The in-plane stress of CoNi2S4 (spinel) was to be brought to 3.026 GPa, within 0.600 GPa, by choosing the biaxial strain in the (001) plane. Each run used PBEsol in the unnamed code. Runs were possible only at -2.4, -1.2, +1.2 and +2.4 %.

The first run, at -1.2 %, gave -3.376 GPa. The last value came out too low. As more stretching needs more tensile stress, the appropriate side was clear, and +1.2 % produced 2.984 GPa. That met the target of 3.026 GPa within the tolerance, which closed the search.